This search varies the biaxial strain in the (001) plane for HfWMo2N4 (C2/m). The target is a mean nearest-neighbour distance of 2.2079 Å, give or take 0.0009 Å. The calculations use PBE in VASP. The runs are limited to 0, +1, +2 and +3 %.

The first run, at 0 %, gives 2.1950 Å. The value so far is too low. We know that stretching a crystal usually moves its atoms apart. This points to +2 % as the next setting. It gives 2.2109 Å. The target is bracketed by the runs at 0 % and +2 %. We run at +1 % in between and get 2.2078 Å. The tolerance is met, so the search ends. It took three runs in total. By interpolation, the value would be exactly 2.2079 Å at about +1.03 %.